Which pressure gives SiO2 (P6_222) a density of 2.408 g/cm³, within 0.005 g/cm³? We address this with PBE calculations in GPAW. Calculations are available only at 0, 2, 4 and 6 GPa.

At 0 GPa, the first calculation yields 2.339 g/cm³.

The current result is too low. It is known that pressure raises the density. This points to 2 GPa, which yields 2.374 g/cm³.

Fitting a straight line to the last two points gives roughly 3.9 GPa. The nearest setting we can use is 4 GPa. It returns 2.409 g/cm³.

The search is complete after three runs, as this result lies within the tolerance.